This entry records the search for the biaxial strain in the (100) plane at which the density of NbP (I4_1md) reaches 6.531 g/cm³, within 0.007 g/cm³. Each run is a PBEsol calculation performed in VASP. Calculations are available only at the following settings: 0, +0.5, +1 and +1.5 %.

The first run, at 0 %, gives 6.621 g/cm³. So far the result is too high. It is known that stretching a crystal usually lowers its density. The search therefore moves to +0.5 %, which yields 6.583 g/cm³. Linear estimation from the two latest results suggests a setting of about +1.18 %. The nearest one available, +1 %, returns 6.547 g/cm³. Since the value approached the target without reaching it, the next setting, +1.5 %, lies further in the same direction. The result is 6.513 g/cm³. The target of 6.531 g/cm³ is not reached within the tolerance at any available setting. It falls between the values obtained at +1 % and +1.5 %, which are neighbours in the list of settings. The setting +1 % gives the nearest value, 6.547 g/cm³, and linear interpolation suggests about +1.24 % for the target.